## Crystals of four elements and the search for a wanted minimum direct gap

This section searches 11 crystals of four elements for a minimum direct gap of 0.439 eV, with a tolerance of 0.100 eV. We compute the minimum direct gap of one candidate after another with OFR2 in VASP. Before these calculations, we relax the crystal structures with HSE06. Each candidate comes with a known mean atomic mass, listed here.

\begin{tabular}{lrr}
\hline
candidate & structure & mean atomic mass (u) \\
\hline
ZnCu2SiTe4 & I-42m & 91.4 \\
ZnGaAgSe3 & Cm & 80.0 \\
Mg2CdSeS2 & Cmc2\_1 & 50.7 \\
AlGa3Ag4Se8 & C2 & 81.2 \\
Be2Cd3Se4S & I-4m2 & 70.3 \\
ZnSnAsP & I2\_12\_12\_1 & 72.5 \\
Sc3Ga3WO12 & R3 & 37.9 \\
Sc3Al3WO12 & R3 & 31.1 \\
Y3Sc2GaN6 & C2/m & 42.5 \\
AlGa3Ag4S8 & C2 & 57.8 \\
ZnAlNO & Pca2\_1 & 30.6 \\
\hline
\end{tabular}

The choice of the next candidate follows a trend seen in earlier results for crystals of four elements: a higher mean atomic mass mostly comes with a smaller minimum direct gap.

A first calculation, for ZnGaAgSe3, returns 0.233 eV. Since the result falls short of the target, the next candidate has a lower mean atomic mass. We take ZnSnAsP (72.5 u) and find 0.485 eV. With this crystal the search reaches its goal. It takes two runs in all.